**The biaxial strain in the (111) plane that gives CaS (rock salt) a chosen density**

The task is to find a biaxial strain in the (111) plane for CaS (rock salt). At that biaxial strain in the (111) plane, the density should be 2.54 g/cm³, within 0.01 g/cm³. Calculations with PET-OMat-S in UPET answer this. The settings at which a calculation may be performed are restricted to -1.6, -0.8, 0, +0.8 and +1.6 %.

Start at 0 %. The result is 2.56 g/cm³.

So far the result was too high. It is known that stretching a crystal usually lowers its density. That pointed to +0.8 % as the next setting. The run gave 2.54 g/cm³. The search ends at +0.8 %. The value there is 2.54 g/cm³, which meets the target.